In this exercise, the formation energy of 11 crystals that contain lithium is calculated one at a time with PET-OMAD-S in UPET until one comes within 0.06 eV/atom of -0.69 eV/atom. Earlier calculations give the volume per atom of each candidate, listed in the table below.

```json
[
  {"candidate": "Li2YSbSe4", "structure": "P2/m", "volume per atom (Å³)": 22.353},
  {"candidate": "LiHfGa", "structure": "P-6m2", "volume per atom (Å³)": 16.442},
  {"candidate": "LiAgS2", "structure": "Pnnm", "volume per atom (Å³)": 17.540},
  {"candidate": "Li2Au5", "structure": "C2/m", "volume per atom (Å³)": 15.911},
  {"candidate": "LiGaGe", "structure": "P6_3mc", "volume per atom (Å³)": 16.913},
  {"candidate": "LiCuCl2", "structure": "Pmn2_1", "volume per atom (Å³)": 19.178},
  {"candidate": "LiCl", "structure": "wurtzite", "volume per atom (Å³)": 20.100},
  {"candidate": "LiTlSe2", "structure": "I-42d", "volume per atom (Å³)": 26.756},
  {"candidate": "Li2HgSiSe4", "structure": "Ama2", "volume per atom (Å³)": 23.865},
  {"candidate": "NaLiAl2Se4", "structure": "P4/mmm", "volume per atom (Å³)": 18.942},
  {"candidate": "NaLiCl2", "structure": "Amm2", "volume per atom (Å³)": 20.354}
]
```

Earlier results for crystals that contain lithium show that those with a larger volume per atom mostly have a lower formation energy, and this guides the choice. Starting with LiAgS2, the result is -0.41 eV/atom. That is too high, so the next candidate should have a larger volume per atom: LiCuCl2, with 19.178 Å³. It gives -1.13 eV/atom. A straight line through the last two results puts the target at a volume per atom of about 18.177 Å³. Among the candidates left, NaLiAl2Se4 comes nearest (18.942 Å³), and it gives -0.72 eV/atom. The search among the candidates therefore ends with this crystal, whose result lies within the tolerance.